For Ni2CuSn (F-43m), we look for the pressure that gives a density of 9.532 g/cm³ (within 0.020 g/cm³). Calculations with MACE-MPA-0 in MACE will tell us. The available settings are 0, 1.5, 3, 4.5 and 6 GPa. No values in between can be computed here.

First try: 0 GPa. This gives 9.299 g/cm³. We are too low at the moment. Recall that pressure raises the density. This points us to 1.5 GPa, which gives 9.393 g/cm³. We moved toward the target but stopped short. The next run is at 3 GPa, further on. The result is 9.483 g/cm³. A linear estimate from the last two runs puts the target near 3.8 GPa. We take the closest setting we have, 4.5 GPa. The result is 9.568 g/cm³. The search ends without a match. Settings 3 GPa and 4.5 GPa are neighbours, and the target of 9.532 g/cm³ falls between their results. Neither result is close enough. The nearer one is 4.5 GPa, at 9.568 g/cm³. Drawing a straight line between them, we would expect the target at about 3.9 GPa.

The runs above are summarised below. Read the table from top to bottom to follow the order of work.

| pressure (GPa) | density (g/cm³) |
|---|---|
| 0 | 9.299 |
| 1.5 | 9.393 |
| 3 | 9.483 |
| 4.5 | 9.568 |